### Target band gap among crystals that contain gallium

Calculations with LDA in Quantum ESPRESSO 7.5 were made, one candidate at a time, to find which of 12 crystals that contain gallium had a band gap of 1.05 eV within 0.09 eV. The candidates, with their mean nearest-neighbour distance from earlier calculations, were as follows.

```json
[
  {"candidate": "Ga2HgS4", "structure": "I-4", "mean nearest-neighbour distance (Å)": 2.304},
  {"candidate": "SrGaSiH", "structure": "P3m1", "mean nearest-neighbour distance (Å)": 2.079},
  {"candidate": "GaP", "structure": "WC type", "mean nearest-neighbour distance (Å)": 2.557},
  {"candidate": "Li5GaTeN2", "structure": "P4/mmm", "mean nearest-neighbour distance (Å)": 2.064},
  {"candidate": "GaBPN", "structure": "P-6m2", "mean nearest-neighbour distance (Å)": 1.831},
  {"candidate": "GaInSbAs", "structure": "P3m1", "mean nearest-neighbour distance (Å)": 2.581},
  {"candidate": "Al3GaSb4", "structure": "Pm", "mean nearest-neighbour distance (Å)": 2.630},
  {"candidate": "ScGa2InO6", "structure": "P-3m1", "mean nearest-neighbour distance (Å)": 1.955},
  {"candidate": "HfGaNi2", "structure": "Heusler", "mean nearest-neighbour distance (Å)": 2.571},
  {"candidate": "Sc3GaPb", "structure": "Pm-3m", "mean nearest-neighbour distance (Å)": 2.671},
  {"candidate": "NaGaO2", "structure": "R-3m", "mean nearest-neighbour distance (Å)": 2.011},
  {"candidate": "Sc3Ga5N8", "structure": "I-4m2", "mean nearest-neighbour distance (Å)": 1.966}
]
```

Among crystals that contain gallium, earlier results had shown that the band gap was mostly smaller where the mean nearest-neighbour distance was larger. The candidates were picked with this in mind.

The search began with Sc3GaPb, which gave 0.00 eV. Too low, so the search moved to a smaller mean nearest-neighbour distance, choosing Ga2HgS4 at 2.304 Å. It gave 1.56 eV. Too high, so the search moved to a larger mean nearest-neighbour distance, choosing GaP (WC type) at 2.557 Å. It gave 0.00 eV. Search stopped after three runs. The results and the guiding rule placed the mean nearest-neighbour distance of the wanted crystal between 2.304 Å and 2.557 Å. No candidate left untried had a mean nearest-neighbour distance in that interval. Closest result: Ga2HgS4, with 1.56 eV.